### A search among sheets that contain tin for a given minimum direct gap

A search was undertaken among 12 sheets that contain tin for a minimum direct gap of 0.400 eV, within 0.050 eV. Candidates are treated individually, with PBEsol in GPAW.

Earlier calculations provide the mean nearest-neighbour distance for every candidate, as set out in the following table.

| candidate | mean nearest-neighbour distance (Å) |
|---|---|
| CdGeSn2O4 | 2.09 |
| Sn2Pb2P2IBr | 2.71 |
| Pt2SnSe6 | 2.52 |
| ScSnSbTe4 | 2.92 |
| Sn4SeS7 | 2.58 |
| Pt3SnSe8 | 2.52 |
| Pt2SnS6 | 2.40 |
| Pt2SnTe6 | 2.70 |
| CdSnBi4Te8 | 2.99 |
| CdSnBi2S6 | 2.55 |
| CdSnS2 | 2.49 |
| Ge5SnTe3Se3 | 2.62 |

Among sheets that contain tin, earlier results indicate that a larger mean nearest-neighbour distance mostly goes with a smaller minimum direct gap. The selection of candidates is guided accordingly.

1. The first candidate is CdSnBi2S6, whose minimum direct gap comes out as 1.146 eV.
2. Because the result is too high, a candidate with a larger mean nearest-neighbour distance followed, namely ScSnSbTe4 with 2.92 Å. The calculated value is 0.548 eV.
3. The result lies above the target. Accordingly, CdSnBi4Te8 was selected, whose mean nearest-neighbour distance of 2.99 Å is larger. Its calculation yielded 0.380 eV.

This crystal is therefore the one sought, and the search is concluded after three runs.